Goal: a Fermi velocity of 6.29 ×10⁵ m/s for GaAgTeSe (P3m1), within 0.01 ×10⁵ m/s, by varying the strain along [0001] under uniaxial stress. All runs use PBE in FLEUR MaX-R8.1. Geometries were relaxed with PBEsol in a preceding step. The available settings are -2.4, -1.6, -0.8 and 0 %. Runs at other settings are not possible.

At 0 %, the first calculation gives 6.35 ×10⁵ m/s. The value from the first run, made at an end of the range, is too high. The settings left all lie on one side. The next run uses -1.6 % and yields 6.29 ×10⁵ m/s. The result lies within the tolerance of the target, and the search stops after two runs.